Tuning the mean nearest-neighbour distance of V3Si (Pm-3n) through the biaxial strain in the (001) plane

This search aims to find the biaxial strain in the (001) plane at which V3Si (Pm-3n) attains a mean nearest-neighbour distance of 2.3705 Å, to within 0.0010 Å, using PBEsol calculations in VASP 6.6.1. Because the runs could be performed only at 0, +0.5, +1 and +1.5 %, the search for the wanted value is restricted to these settings.

A first calculation at 0 % gives 2.3943 Å.

With the first run at a limit of the range and its value too high, the search could move in one direction only. It turned next to +0.5 %, and the result was 2.3800 Å.

From the last two runs, a linear estimate puts the target at roughly +0.83 %. At +1 %, the closest setting available, the result is 2.3740 Å.

A straight line through the last two runs reaches the target at about +1.29 %. The nearest available setting is +1.5 %, which gives 2.3706 Å.

This meets the target of 2.3705 Å within the tolerance, and the search stops.